The maximum zone-centre phonon frequency without LO shift of SiS2 (CdI2 type) is to be brought to 598.33 cm⁻¹, within 3.00 cm⁻¹, by varying the biaxial strain in the (0001) plane. Each run is an r2SCAN+D3(BJ) calculation in the unnamed code. Only the settings -1.5, 0, +1.5 and +3 % are available for runs.

The search starts at +3 %, which gives 543.96 cm⁻¹. The value from the first run, taken at an end of the range, is too low. This leaves the settings on one side only, and +1.5 % comes next, giving 561.16 cm⁻¹. A straight line through the last two runs reaches the target at about -1.7 %. The nearest available setting is -1.5 %, which gives 597.49 cm⁻¹. This lies within the tolerance of the target, so no further run is needed. Total: three runs.